The question here concerns NiRu3 (P-6m2): for what biaxial strain in the (0001) plane is its Fermi velocity equal to 4.22 ×10⁵ m/s, within 0.01 ×10⁵ m/s? I address it with PBEsol, as implemented in Quantum ESPRESSO. The available data are limited to the settings 0, +1, +2 and +3 %.

The first run, at +2 %, gives 4.09 ×10⁵ m/s. This is too low. Since one run does not tell me in which direction to move, I made a second run at 0 %, which gives 4.22 ×10⁵ m/s. The result falls within the tolerance, and two runs were enough to reach it.